We want the biaxial strain in the (10-10) plane that brings the maximum zone-centre phonon frequency without LO shift of AlN (wurtzite) to 735.7 cm⁻¹, allowing 1.0 cm⁻¹ either way. Calculations with PBE in Quantum ESPRESSO 7.5 settle this. We can only run the calculation at -2.4, -1.6, -0.8 and 0 %.

At -0.8 %, the first run gives 716.6 cm⁻¹. The value is too low. With a single run we cannot yet tell the direction, so the next run is at -2.4 %, which gives 735.9 cm⁻¹. With that, the result is within the tolerance and the search is done. If we interpolate between the runs, the value of exactly 735.7 cm⁻¹ lies at about -2.383 %.